### Identification of a crystal with a specified band gap among crystals that contain tin

A crystal with a band gap of 2.9 eV, within a tolerance of 0.2 eV, is sought among 11 crystals that contain tin. Calculations are performed one crystal at a time, with r2SCAN in the unnamed plane-wave code. The following values of volume per atom were taken from earlier calculations on the candidates.

| candidate | structure | volume per atom (Å³) |
|---|---|---|
| IrSnSe | P2_1/c | 20.37 |
| Sr2ZrSnO6 | Fm-3m | 13.80 |
| MgCu2SnS4 | I-4 | 20.60 |
| NiCu2SnS4 | I-4 | 19.06 |
| Mg4SiSnO8 | F-43m | 10.38 |
| Sr2ZrSnO6 | P4/mmm | 13.84 |
| Si3Sn | I4/mmm | 17.96 |
| Li8SnO6 | P6_3cm | 9.82 |
| Ni5CuSn6 | P-3m1 | 17.23 |
| CaLaSn | P6_3/mmc | 31.25 |
| MgCd3SiSnO8 | R3m | 12.24 |

In earlier results for crystals that contain tin, the volume per atom and the band gap mostly move in opposite directions: a larger volume per atom goes with a smaller band gap. This trend is used in selecting the next candidate.

A first calculation for Si3Sn gave a band gap of 0.0 eV.

Being below the target, the result points to a smaller volume per atom. For Li8SnO6 (volume per atom 9.82 Å³), the calculation gave 3.0 eV.

The value falls within the tolerance, so the search was stopped at this crystal.